This section searches 11 crystals of space group Pnma for one whose Debye temperature is 706.52 K, within 10.00 K. Each candidate is calculated in turn with PET-OMat-S in UPET 0.3.1.

Earlier calculations provide the mean nearest-neighbour distance for every candidate, as listed in the table.

<table>
<tr><th>candidate</th><th>mean nearest-neighbour distance (Å)</th></tr>
<tr><td>Al2Ru</td><td>2.58</td></tr>
<tr><td>NaAgSe</td><td>2.84</td></tr>
<tr><td>LiFeAsO4</td><td>1.84</td></tr>
<tr><td>Li2S</td><td>2.43</td></tr>
<tr><td>NiAgP</td><td>2.43</td></tr>
<tr><td>CaCuBi</td><td>2.88</td></tr>
<tr><td>ThP2</td><td>2.74</td></tr>
<tr><td>PtSi</td><td>2.43</td></tr>
<tr><td>NiGe</td><td>2.36</td></tr>
<tr><td>SrMgO2</td><td>2.18</td></tr>
<tr><td>MnCoB</td><td>2.12</td></tr>
</table>

Since earlier results for crystals of space group Pnma show that those with a larger mean nearest-neighbour distance mostly have a lower Debye temperature, the mean nearest-neighbour distance of each candidate offered a guide to where its Debye temperature would lie.

The search starts with Li2S, which gives a Debye temperature of 440.97 K. This is below the target, and MnCoB is chosen next for its smaller mean nearest-neighbour distance of 2.12 Å. It yields 708.83 K. With this, the search has found the crystal it was looking for after two runs.